Using Quantum ESPRESSO 7.5 with rVV10, we look for the pressure at which the minimum optical phonon frequency of Se2C (rutile) comes to 55.7 cm⁻¹, to within 0.1 cm⁻¹. Runs are possible only at 0, 1.5, 3, 4.5 and 6 GPa.

The search begins at 0 GPa, with a result of 29.0 cm⁻¹. Starting from an extreme setting gave a value that was too low. That leaves settings on one side only, and 1.5 GPa comes next, with a result of 46.3 cm⁻¹.

Following a straight line through the last two runs leads to about 2.3 GPa. At 3 GPa, nearest to that, the result is 55.7 cm⁻¹. This falls within the tolerance, so the search for 55.7 cm⁻¹ ends with three runs.